# How the basal-plane product of resistivity and mean free path of Ga2Au (antifluorite) responds to strain along [001] under uniaxial stress

We seek the strain along [001] under uniaxial stress for which the basal-plane product of resistivity and mean free path of Ga2Au (antifluorite) equals 10.047 ×10⁻¹⁶ Ω m² within 0.020 ×10⁻¹⁶ Ω m². The calculations are done with PBEsol using the unnamed code. Only the settings -2.4, -1.2, +1.2 and +2.4 % were available for the runs.

The starting point is +1.2 %. It gives 10.473 ×10⁻¹⁶ Ω m². The value exceeds the target. A second run at -1.2 % is needed to find the direction. It yields 10.104 ×10⁻¹⁶ Ω m². The result moved toward the target but fell short. We continue to -2.4 %. This gives 10.001 ×10⁻¹⁶ Ω m². The search ends without a match. The target of 10.047 ×10⁻¹⁶ Ω m² lies between the results for -2.4 % and -1.2 %. Neither result is within the tolerance. The best available setting is -2.4 %, which gives 10.001 ×10⁻¹⁶ Ω m². Linear interpolation places the target near -1.9 %.